For ZrSO (P2_13), the share of S replaced by Te giving a Poisson's ratio of 0.346, to within 0.002, was sought through a series of calculations with MACE-MPA-0 in MACE. The available settings were limited to 0, 25, 50, 75 and 100 %, and no runs were made at other values.

At 0 %, the starting point, the result was 0.336. The value from the first run was too low, and that run had already used a setting at the limit of the range. This left settings on one side only. The run with 25 % gave 0.345. This was within the tolerance, and the search ended.